The aim is to find the pressure at which the mean nearest-neighbour distance of HfAl2PbO6 (P4/mmm) reaches 1.9701 Å, within 0.0008 Å. Calculations with PBEsol in GPAW answer this. The available runs cover the settings 0, 2, 4 and 6 GPa. No other setting can be run.

At 0 GPa, the result is 1.9855 Å. The last result was too high. The correction follows from the fact that pressure usually brings the atoms closer together. The next run was made at 4 GPa. This gave 1.9748 Å. The last two runs suggest, by a linear estimate, a setting of about 5.8 GPa. The closest available one is 6 GPa. It gives 1.9698 Å. With this result, the target of 1.9701 Å is met within the tolerance. The search is complete.